## Formation energy across crystals of space group Cmmm: a screening study

Which of the 9 crystals of space group Cmmm reaches a formation energy of -0.768 eV/atom, within 0.100 eV/atom? To answer this, PBE calculations in CP2K are run for one candidate at a time.

Each candidate's mean nearest-neighbour distance, known from earlier calculations, appears in the following table.

| candidate | mean nearest-neighbour distance (Å) |
|---|---|
| NbIrW2O8 | 1.9857 |
| W3O8 | 1.9105 |
| Co3NiSi8 | 2.3140 |
| TaAlO4 | 1.9594 |
| GeSnSe4 | 2.6425 |
| NaLiTa2O6 | 2.0741 |
| LuGa2Pd | 2.6458 |
| TaSeO | 2.2298 |
| TaAl8CuRh2 | 2.5927 |

Earlier results for crystals of space group Cmmm show that those with a larger mean nearest-neighbour distance mostly have a higher formation energy, and this guides the choice.

The search opens with TaAlO4, which gives -2.917 eV/atom. The value lies below the target, so the search turns to a larger mean nearest-neighbour distance and takes TaAl8CuRh2, at 2.5927 Å. This gives -0.290 eV/atom. This is too high, so a crystal with a smaller mean nearest-neighbour distance is next: Co3NiSi8, with 2.3140 Å. It gives -0.396 eV/atom. Too high. Next comes TaSeO, whose mean nearest-neighbour distance is smaller, at 2.2298 Å, and its result is -1.508 eV/atom. After four runs, the screen ends without a match. Going by the results so far and the rule that guided the search, the wanted crystal should have a mean nearest-neighbour distance between 2.2298 Å and 2.3140 Å, yet none of the untried candidates falls in that range. The closest result was that of Co3NiSi8, with -0.396 eV/atom.